The task is to find the pressure at which CdPtC2 (P4/nmm) has a volume per atom of 13.3 Å³, within 0.1 Å³. Calculations with PBE in VASP 6.6.1 provide the answer. Only the settings 0, 5, 10 and 15 GPa are available for runs.

The search begins at 0 GPa, which gives 13.9 Å³.

So far the result is too high. We know that pressure lowers the volume per atom. This tells us which side to search, and the next run uses 10 GPa, which gives 12.9 Å³.

A linear estimate from the last two runs points to about 6.0 GPa. You take the closest setting, 5 GPa, and get 13.3 Å³.

That meets the target within the tolerance. The search ends here, after three runs.